### Search over biaxial strain in the (110) plane for a chosen mean nearest-neighbour distance of Li2Fe2AsP (P4mm)

Target for Li2Fe2AsP (P4mm): a mean nearest-neighbour distance of 2.384 Å, within 0.001 Å. I vary the biaxial strain in the (110) plane and calculate each setting with PBEsol in GPAW 26.7.0. Runs are possible at 0, +1, +2 and +3 % only, so I have to work with those points.

The first setting I try is 0 %. Result: 2.369 Å. The value so far is too low. Since stretching a crystal usually moves its atoms apart, I moved to +1 %, which gives 2.383 Å. That is within the tolerance, so I stop here after two runs.